## Selecting one of the films that contain vanadium by its surface energy

The aim is to find, among 11 films that contain vanadium, one whose surface energy is 0.80 J/m² within 0.08 J/m². Candidates are done one at a time, with PET-MAD-S 1.6 in UPET 0.3.1. Earlier calculations provide the mean nearest-neighbour distance of every candidate. The table shows them.

<table>
<tr><th>candidate</th><th>crystal structure</th><th>film</th><th>mean nearest-neighbour distance (Å)</th></tr>
<tr><td>Ti4VCN4(001)</td><td>Immm</td><td>22.3 Å</td><td>2.075</td></tr>
<tr><td>V2Ga5(100)</td><td>P4/mbm</td><td>4.4 Å</td><td>2.517</td></tr>
<tr><td>VNi2(001)</td><td>Immm</td><td>11.3 Å</td><td>2.478</td></tr>
<tr><td>ScVC2(11-20)</td><td>R-3m</td><td>9.2 Å</td><td>2.011</td></tr>
<tr><td>LuVO4(001)</td><td>I4_1/a</td><td>5.5 Å</td><td>1.793</td></tr>
<tr><td>VIr3(111)</td><td>Cu3Au type</td><td>6.6 Å</td><td>2.618</td></tr>
<tr><td>Ta2V3CN4(110)</td><td>I4/mmm</td><td>6.3 Å</td><td>2.017</td></tr>
<tr><td>ZrVP(001)</td><td>Pnma</td><td>7.8 Å</td><td>2.502</td></tr>
<tr><td>Ta2VSi6(001)</td><td>C222</td><td>19.6 Å</td><td>2.514</td></tr>
<tr><td>TaVF(010)</td><td>Cm</td><td>4.6 Å</td><td>2.072</td></tr>
<tr><td>VRuO4(010)</td><td>Cmmm</td><td>13.1 Å</td><td>1.849</td></tr>
</table>

Among films that contain vanadium, those with a larger mean nearest-neighbour distance mostly have a higher surface energy. Earlier results show this. The search uses it.

The search starts with VNi2(001), whose surface energy is 2.83 J/m².

Since this exceeds the target, the search moves to a smaller mean nearest-neighbour distance. LuVO4(001) has 1.793 Å and gives 0.80 J/m².

This is the crystal that was sought. The search ends.